## Tuning the mean nearest-neighbour distance of SiC (P3m1) by biaxial strain in the (11-20) plane

Using the unnamed code with HSEsol, I determine at which biaxial strain in the (11-20) plane the mean nearest-neighbour distance of SiC (P3m1) is 1.883 Å, to within 0.002 Å. The set of settings I can compute is fixed to -1.5, 0, +1.5 and +3 %, and no other setting can be checked.

The first run, at 0 %, gives 1.875 Å. The result so far is too low. Since stretching a crystal usually moves its atoms apart, I move to +1.5 %, which gives 1.884 Å. The result lies within the tolerance. I end the search after two runs. An interpolation between the runs puts exactly 1.883 Å at roughly +1.33 %.